Strain along [010] under uniaxial stress as a handle on the transverse strain of MnSe (Cmc2_1)

Which strain along [010] under uniaxial stress gives MnSe (Cmc2_1) a transverse strain of -0.59 %, within 0.07 %? Calculations with PBEsol in GPAW will tell us. The runs available to us cover -2, -1, +1 and +2 %, and nothing in between.

We start at -2 % and get 0.67 %. We are too high at this point. The physics helps here: a crystal that is stretched in one direction usually shrinks across it. So we move to -1 %, and that gives 0.34 %. If the change were linear, the target would be at about +1.8 %. Nearest to that is +2 %, and the run there gives -0.72 %. The results at -1 % and +2 % straddle the target. Going to +1 %, between them, we get -0.36 %. That leaves us with no match. The neighbours +1 % and +2 % straddle -0.59 % without either meeting the tolerance. Closest is +2 %, with -0.72 %. If we just draw a straight line between their results, it reaches -0.59 % around +1.6 %.